Using optB86b-vdW in VASP, we searched for the biaxial strain in the (100) plane at which the strain normal to the plane of SiGe2C (P-4m2) equalled -0.480 % within 0.100 %. The available settings were -2, -1, +1 and +2 %, and no calculations were made between or beyond them.

A first run was made at -1 %. It gave 0.579 %. The result so far was too high. Since a crystal that is stretched in a plane usually gets thinner across it, the next run used +2 %, which gave -1.038 %.

A straight line through the last two runs reached the target at about +1.0 %. The nearest available setting was +1 %, which gave -0.531 %. This fell within the tolerance, so the search was complete after three runs.